The question is at which strain along [001] under uniaxial stress the volume per atom of GaW3N (Pm-3m) reaches 13.708 Å³, within 0.010 Å³. I answer it with PET-OMat-S calculations in UPET 0.3.1. Runs are available only at -3.6, -2.4, -1.2 and 0 %.

My first setting was 0 %, which gives 14.009 Å³. Status: the value is too high. From physics, stretching a crystal usually gives it more volume. I therefore ran −2.4 % next, which returned 13.806 Å³. A linear estimate from the last two points puts the target near −3.6 %. I ran the closest setting, −3.6 %, and got 13.715 Å³. −3.6 % meets the target with 13.715 Å³, so the search ends after three runs.